Which of these 9 crystals of space group Amm2 that contain phosphorus has a volume per atom of 23.621 Å³, within 0.300 Å³? I answered this with rVV10 calculations in the unnamed code, one candidate after another.

The mean atomic mass is already known for every candidate and is listed below.

```
candidate	mean atomic mass (u)
AlBP2	24.93
GaB2Sb2P	60.97
B3SbP4	34.76
GaBPN	31.38
InB2PN2	32.57
GaB2PN2	25.06
B2PN	16.65
AlB2PN2	17.93
InB3P4	33.89
```

Among crystals of space group Amm2 that contain phosphorus, a higher mean atomic mass has mostly gone with a larger volume per atom in earlier results, so I let that guide which candidate to try.

Starting with InB3P4, I obtain a volume per atom of 19.699 Å³.

The value falls short, so the next candidate is B3SbP4, with the higher mean atomic mass of 34.76 u. I get 19.416 Å³.

The result for B3SbP4 moved away from the target, against the rule of thumb, so the mean atomic mass is not all that counts. I continue the search. To bring the value up I go to a higher mean atomic mass: GaB2Sb2P at 60.97 u gives 23.504 Å³.

The result is close enough to 23.621 Å³, which makes this the crystal I was after.